Locating the pressure at which W2SeO9 (P4/mmm) attains a target volume per atom

For W2SeO9 (P4/mmm), we seek the pressure that yields a volume per atom of 13.41 Å³ to within 0.02 Å³, by means of PBE calculations in VASP. The search is restricted to the discrete settings 0, 1.5, 3 and 4.5 GPa.

An initial run at 0 GPa yields 13.71 Å³. The present value is too high. Because pressure lowers the volume per atom, the appropriate next setting is 1.5 GPa, and this yields 13.60 Å³. From a linear estimate through the last two points, the target should lie at roughly 4.1 GPa. At 4.5 GPa, the closest available setting, we obtain 13.40 Å³. Agreement with 13.41 Å³ is thus achieved within the tolerance, concluding the search after three runs.

All calculations are summarised in the following table, in chronological order.

| pressure (GPa) | volume per atom (Å³) |
|---|---|
| 0 | 13.71 |
| 1.5 | 13.60 |
| 4.5 | 13.40 |